Which biaxial strain in the (001) plane gives Ti2ZnPd (P4/mmm) a Fermi velocity of 2.72 ×10⁵ m/s, within 0.01 ×10⁵ m/s? Each run is a PBE calculation in Elk. Before the calculations, each structure was relaxed using PBEsol. The available settings are -1, 0, +1 and +2 %, and no runs can be made at other values.

Run 1 at 0 % yields 2.66 ×10⁵ m/s. Below target. To find the direction, a second run at +1 %: 2.71 ×10⁵ m/s. This meets the target within the tolerance, and no further runs are needed.